**Tuning the mean nearest-neighbour distance of RuSi (P2_13) by thickness of a film with (001) faces**

Aim: to find the thickness of a film with (001) faces at which the mean nearest-neighbour distance of RuSi (P2_13) reaches 2.3882 Å, within 0.0010 Å. Method: PET-MAD-S 1.6 calculations in UPET 0.3.1. Calculations can be carried out at the following settings only: 7.1, 11.8, 16.6 and 21.3 Å.

The first run is made at 11.8 Å and gives 2.3978 Å. With the result above the target and only one point available, a probe at 7.1 Å follows and yields 2.4172 Å. This moved away from the target. Going to the other side, at 21.3 Å, gives 2.3889 Å. The value is within the tolerance, which ends the search after three runs.